At what share of Al replaced by In does the refractive index of ScAl3O6 (R3) come to 2.034, within a tolerance of 0.010? Calculations with PBEsol in VASP 6.6.1 are used to find out. For this question the available runs cover 0, 33.3, 66.7 and 100 % only.

The search begins at 66.7 %, where the result is 2.134. The value is too high so far, and with a single data point the direction is not yet known. The second run, at 100 %, comes out at 2.198. By a linear estimate from the last two runs, the target should lie near 15 %. Using the closest available setting, 0 %, gives 1.938. Taking a straight line through the previous two runs, the target falls at about 37 %, and the closest setting that can be used, 33.3 %, produces 2.030. The result lies within the allowed deviation from the target, so the search ends after four runs.